For Al2In (I4/mmm), the lattice parameter a depends on the pressure. We look for the setting that gives 2.8961 Å, within 0.0070 Å, using PBEsol in GPAW. Only a fixed set of settings can be run: 0, 4, 8 and 12 GPa.

The search begins at 4 GPa, and this run gives 2.9788 Å. Here the result is too high. Since pressure usually shortens the lattice parameters, we can tell where to look rather than guess. The next run uses 12 GPa, and it yields 2.8973 Å. We are now within the tolerance, and the search is complete.